Among 8 crystals of space group P-6m2, one with a mean nearest-neighbour distance of 2.5804 Å within 0.0200 Å is sought. Each candidate is calculated separately using rVV10 in the unnamed code.

The mean atomic mass of each candidate is already known and is listed below.

\begin{tabular}{lr}
\hline
candidate & mean atomic mass (u) \\
\hline
ScPbPBr2 & 88.6 \\
NbVS4 & 45.3 \\
YPbI2N & 112.8 \\
HfMoS4 & 67.1 \\
ScPbAsBr2 & 97.4 \\
MoTeSe & 100.8 \\
WMoP2Cl2 & 68.8 \\
ScPbSbBr2 & 106.7 \\
\hline
\end{tabular}

The choice was guided by earlier results for crystals of space group P-6m2, in which a higher mean atomic mass mostly comes with a larger mean nearest-neighbour distance.

The first candidate is NbVS4, with a mean nearest-neighbour distance of 2.4484 Å. Too low a value calls for a higher mean atomic mass. The next candidate, HfMoS4 with 67.1 u, gives 2.5109 Å. From the last two results, a linear estimate gives roughly 91.3 u for the mean atomic mass. The candidate left that comes nearest is ScPbPBr2 (88.6 u). It gives 2.8597 Å. A straight line through the last two results puts the target at a mean atomic mass of about 71.4 u. Of the candidates left, WMoP2Cl2 comes nearest, with 68.8 u, and it gives 2.5335 Å. Based on the results and the rule used to guide the search, the crystal sought should have a mean atomic mass between 68.8 u and 88.6 u. None of the remaining candidates falls within these limits, so the search was stopped. The nearest value came from WMoP2Cl2 (2.5335 Å).